An ionisation energy of 5.01 eV, within 0.08 eV, is wanted from one of 14 films with (110) faces. Calculations with LDA in GPAW 26.7.0 test the candidates one after another.

Each candidate's band gap, taken from earlier calculations:

```
candidate     crystal structure                     film  band gap (eV)
In3AsP2(110)                  –  12 Å, As at the surface           0.90
SiC(110)            zinc blende          9.2 Å, H-capped           1.95
InAlN2(110)               I-42d                    8.2 Å           0.97
InSb(110)           zinc blende                   13.7 Å           0.49
Si(110)                 diamond          5.8 Å, H-capped           1.37
ZrHfO4(110)              I4_1/a                    7.1 Å           3.44
AgGaS2(110)               I-42d                    4.0 Å           2.44
CdF2(110)              fluorite                    5.6 Å           2.79
RbBr(110)             CsCl type                    5.6 Å           3.69
AlAgTe2(110)              I-42d                   11.0 Å           1.36
LiCl(110)             rock salt                    5.4 Å           4.51
ZnSe(110)           zinc blende                    7.9 Å           1.88
AlSb(110)           zinc blende                   19.5 Å           0.59
ZrO2(110)              I4_1/amd                    5.6 Å           3.96
```

In films with (110) faces, a larger band gap tends to come with a higher ionisation energy. Earlier results show this, and it steers the next pick. The first calculation, for RbBr(110), gives an ionisation energy of 5.49 eV. That is too high. So we take a crystal with a smaller band gap: AgGaS2(110), at 2.44 eV. It gives 6.49 eV. With AgGaS2(110), the value moved away from the target. So the band gap does not settle the result by itself. We keep searching. Since the value is too high, the next candidate has a smaller band gap. That is InSb(110), with 0.49 eV. Its result is 4.70 eV. Assuming a straight line through the last two results, the target lies at a band gap of about 0.83 eV. We pick In3AsP2(110), whose band gap of 0.90 eV is closest, and get 5.11 eV. Since the value is too high, the next candidate has a smaller band gap. That is AlSb(110), with 0.59 eV. Its result is 5.03 eV. This is the crystal we looked for.